Which strain along [111] under uniaxial stress brings the transverse strain of C (diamond) to −0.06 %, within 0.01 %? Calculations with LDA in VASP 6.6.1 can answer this. No settings other than -2.4, -1.2, +1.2 and +2.4 % can be used for the runs.

At −2.4 %, the calculation gives 0.15 %.

Because a crystal that is stretched in one direction usually shrinks across it, and the current value is too high, the appropriate next step is +1.2 %. The run there gives −0.06 %.

That is close enough to the target of −0.06 %, and the search concludes after two runs.